**Dependence of the volume per atom of SrCaNi4As4 (C2/m) on strain along [100] under uniaxial stress**

The strain along [100] under uniaxial stress at which the volume per atom of SrCaNi4As4 (C2/m) reaches 17.393 Å³, within 0.007 Å³, is determined from SevenNet-0 calculations performed with SevenNet 0.13.0. No settings other than 0, +1, +2 and +3 % were available for the calculations.

A value of 17.241 Å³ results from the initial calculation at 0 %.
+1 % was tried next, because the value so far was too low and stretching a crystal usually gives it more volume. It gave 17.302 Å³.
The direction is confirmed but the distance is too short, so the next run is placed at +2 %. It results in 17.367 Å³.
The last step went in the right direction but not far enough, so +3 % is tried next, giving 17.390 Å³.
The tolerance is therefore satisfied, and the search was completed after four runs.